Task: find the strain along [001] under uniaxial stress at which the mean nearest-neighbour distance of Ba2GeO4 (I4/mmm) reached 2.1531 Å, within 0.0010 Å. Calculations were run with PBEsol in the unnamed plane-wave code. The runs were limited to -1, 0, +1 and +2 %. No other settings were possible.

The series began at 0 %, with a result of 2.1502 Å. So far the result was too low. It is known that stretching a crystal usually moves its atoms apart. On that basis +1 % was chosen next. It gave 2.1538 Å. This result was close enough to the target of 2.1531 Å, within the tolerance, and the search was finished.